### Volume per atom of crystals that contain copper: screening for a target value

A crystal with a volume per atom of 12.084 Å³ (tolerance 0.200 Å³) is sought among 10 crystals that contain copper. Each candidate is calculated in turn, using PBEsol in VASP.

For every candidate the mean atomic mass is known beforehand. It is given below.

| candidate | structure | mean atomic mass (u) |
|---|---|---|
| ErCuSn | half-Heusler | 116.5 |
| CoNi2Cu | I-4m2 | 60.0 |
| CdCuO2 | P4/nmm | 52.0 |
| Ta3Cu2 | P-3m1 | 134.0 |
| Li2Cu2TeSe | P4mm | 57.9 |
| AlInCu2O4 | C2/m | 41.6 |
| Mg3CuO4 | Cm | 25.1 |
| TiCu3O4 | P2/m | 37.8 |
| ZrCu2Si2 | I4/mmm | 54.9 |
| ScGaCuO4 | R3m | 34.6 |

The selection was guided by earlier results for crystals that contain copper, according to which those with a higher mean atomic mass mostly have a larger volume per atom.

Starting with Li2Cu2TeSe, a volume per atom of 16.946 Å³ is obtained.

Too high. Next is Mg3CuO4, whose mean atomic mass is lower (25.1 u). Result: 10.949 Å³.

The target corresponds, by a straight line through the two latest results, to a mean atomic mass of about 31.3 u. ScGaCuO4 is closest at 34.6 u. It gives 11.130 Å³.

Too low. Next is AlInCu2O4, whose mean atomic mass is higher (41.6 u). Result: 11.802 Å³.

Below target, hence a candidate with a higher mean atomic mass: CdCuO2 (mean atomic mass 52.0 u) gives 13.647 Å³.

Closest result so far: 11.802 Å³, for AlInCu2O4. By the guiding rule and the computed values, the wanted mean atomic mass should fall between 41.6 u and 52.0 u. No untried candidate is found there, so the search toward 12.084 Å³ is closed after five runs.